This section determines the biaxial strain in the (001) plane at which the mean nearest-neighbour distance of AlIn2SbP2 (I-4m2) reaches 2.5397 Å, within 0.0010 Å, using PET-MAD-S 1.6 calculations in UPET. Calculations are available only at the settings -0.75, 0, +0.75 and +1.5 %.

The opening run is made at 0 % and gives 2.5330 Å.

It is known that stretching a crystal usually moves its atoms apart. As the result so far is too low, the search moves to +1.5 %, where the value is 2.5467 Å.

By a linear estimate through the last two points, the target lies at about +0.73 %. The next run therefore uses +0.75 % and gives 2.5401 Å.

This meets the target: at +0.75 %, the value is 2.5401 Å. The search took three runs.